The task: find, among 11 crystals that contain selenium, a crystal whose band gap comes within 0.1 eV of 1.7 eV. SIESTA 5.4.2 computes one candidate after the other with PBEsol.

Each candidate's formation energy comes from earlier calculations and appears in the table below.

```
candidate           formation energy (eV/atom)
In8Te3SeS4 (Cmm2)                        -0.38
In2CdSeS3 (P1)                           -0.66
Cd2SeSO6 (Pm)                            -1.15
Sb2As2Te5Se (Cm)                         -0.08
Mg5HgSe5S (Cm)                           -1.11
Ba3SeS2 (P-6m2)                          -2.24
Al3CuP2Se2 (P-4m2)                       -0.56
Y2SeC (R-3m)                             -1.31
VTl3Se4 (I-43m)                          -0.53
Zn4PbSeS4 (R3m)                          -0.63
Hg7Se2S5 (I-4m2)                         -0.30
```

For crystals that contain selenium, earlier results link the two properties in opposite directions: where the formation energy is higher, the band gap is mostly smaller. That pattern steers the search.

The first candidate is In2CdSeS3, and its band gap comes out at 1.2 eV. Since the value lies below the target, we choose Mg5HgSe5S for its lower formation energy, -1.11 eV/atom. Its result is 1.7 eV. With that, the search finds its crystal and ends.